For Fe2OF3 (Cmcm), which biaxial strain in the (001) plane gives an in-plane stress of 0.787 GPa, to within 0.200 GPa? Calculations with PET-OMat-S, run in UPET, will tell us. The set of available settings is limited to -1, -0.5, +0.5 and +1 %.

We start at -0.5 %, which gives -0.820 GPa. The value so far is too low. Since more stretching needs more tensile stress, the next setting should be +1 %, which gives 1.488 GPa. A linear estimate from the last two runs puts the target at about +0.54 %. The nearest setting we can use is +0.5 %, giving 0.752 GPa. That is within the tolerance, so the search finishes after three runs.